### The band gap of crystals of four elements: a screening study

Calculations with G0W0@PBE in VASP 6.6.1 are made one candidate at a time to find which of 12 crystals of four elements has a band gap of 5.666 eV, within 0.200 eV. Prior to these calculations, the structures were relaxed with PBE.

For every candidate, the mean atomic mass is known in advance, as listed here.

```
candidate   structure  mean atomic mass (u)
ZrSi2GeO8          Pm                  29.0
ZrHfSiO6         P3m1                  43.8
LiTa2AgO6        Cmmm                  57.3
Sr2ZrTiO6        Amm2                  41.0
YGaIn2O6        P-6m2                  48.4
AlGa2As2P        Imm2                  57.9
AlInN2O8           C2                  24.8
Li6Se2ICl      P4/mmm                  36.2
Li3Al2GaO6       C2/m                  20.0
SiGeN2O          P2_1                  28.9
AlGa2SbP2       I-4m2                  58.4
ZrHf2TiO8          P2                  52.0
```

As a guide, earlier data on crystals of four elements show that the band gap is mostly smaller for those whose mean atomic mass is higher.

The calculation for ZrHfSiO6, chosen first, gives a band gap of 3.738 eV. This is below the target, so the next candidate has a lower mean atomic mass: ZrSi2GeO8, with a mean atomic mass of 29.0 u. It gives 3.410 eV. The result of ZrSi2GeO8 did not follow the working rule and moved away from the target. Other factors besides the mean atomic mass are involved, and further candidates are calculated. With the result too low, the search turns to a lower mean atomic mass. Li3Al2GaO6, with 20.0 u, gives 7.473 eV. Linear estimation from the last two results places the target near a mean atomic mass of 24.0 u. The closest remaining candidate is AlInN2O8, at 24.8 u, which gives 5.499 eV. The search ends here, since this crystal meets the target within the tolerance.